At which share of Ta replaced by V does the mean nearest-neighbour distance of TaNbC2 (C2/m) reach 2.1588 Å, within 0.0070 Å? This section answers the question with PBEsol calculations in VASP 6.6.1. The set of allowed settings is limited to 0, 33.3, 66.7 and 100 %.

We start at 66.7 %. This gives 2.1366 Å. This is too low, and a single run does not show which way to go. So a second run is made at 33.3 %. It gives 2.1728 Å. Here the search stops without success. The results for the neighbouring settings 33.3 % and 66.7 % fall on opposite sides of 2.1588 Å, and both miss the tolerance. The closer one is 33.3 %, at 2.1728 Å. A straight-line estimate between them gives about 46 %.